## Finding the biaxial strain in the (0001) plane that gives MgZnSeS (P3m1) the desired strain normal to the plane

At which biaxial strain in the (0001) plane does the strain normal to the plane of MgZnSeS (P3m1) come to 1.4 %, within 0.1 %? The question was answered with MACE-MPA-0 calculations carried out in MACE. Runs are available at -2, -1, +1 and +2 % and at no other settings, which means the setting in question can only be one of these.

A first calculation at +1 % yields −0.7 %. It is known that a crystal that is stretched in a plane usually gets thinner across it. With the current value too low, this pointed the search toward −2 %, and the run there gave 1.4 %. This lies within the tolerance, so the search ends here after two runs.